Here the question is which of 10 crystals of the Cu3Au type reaches a Fermi velocity of 5.05 ×10⁵ m/s, give or take 0.30 ×10⁵ m/s. The Fermi velocity is computed for one candidate at a time, with PBE in SIESTA.

The mean nearest-neighbour distance of each candidate is known from earlier calculations and is listed in the table below.

```
candidate	mean nearest-neighbour distance (Å)
NiPt3	2.741
LuPt3	2.889
ScIn3	3.214
ScIr3	2.788
Al3Mo	2.788
InCd3	3.221
Li3As	2.814
TiRh3	2.723
Mg3Al	3.107
ZrIr3	2.812
```

For crystals of the Cu3Au type, earlier results suggest that the Fermi velocity is mostly higher where the mean nearest-neighbour distance is larger. We use this as a guide.

The first candidate is ScIn3, and its Fermi velocity comes out as 6.50 ×10⁵ m/s.

Since the result is above the target, the next candidate should have a smaller mean nearest-neighbour distance. We choose Mg3Al (3.107 Å), which gives 10.27 ×10⁵ m/s.

The result for Mg3Al moved away from the target, against the rule of thumb, so the mean nearest-neighbour distance is not the only factor. We continue the search. Since the result is above the target, the next candidate should have a smaller mean nearest-neighbour distance. We choose ZrIr3 (2.812 Å), which gives 5.01 ×10⁵ m/s.

The result is within the tolerance, so this is the crystal we were looking for.